Finding the pressure at which NaCoO2 (R-3m) reaches a given mean nearest-neighbour distance

The task is to determine at which pressure the mean nearest-neighbour distance of NaCoO2 (R-3m) comes to 2.013 Å within 0.004 Å. Each run is a MACE-MPA-0 calculation in MACE. The setting cannot be varied freely here, because results can be obtained at 0, 5, 10, 15 and 20 GPa and at no other values.

The first run, at 0 GPa, gives 2.078 Å. So far the value is too high. Since pressure usually brings the atoms closer together, the next setting should lie on the side that corrects this, and we therefore try 10 GPa, which gives 2.028 Å. If the last two results are joined by a straight line, the target falls at about 13.0 GPa. We calculate at 15 GPa, the available setting nearest to it, and get 2.013 Å. Since this is close enough to the target of 2.013 Å, no further runs are needed.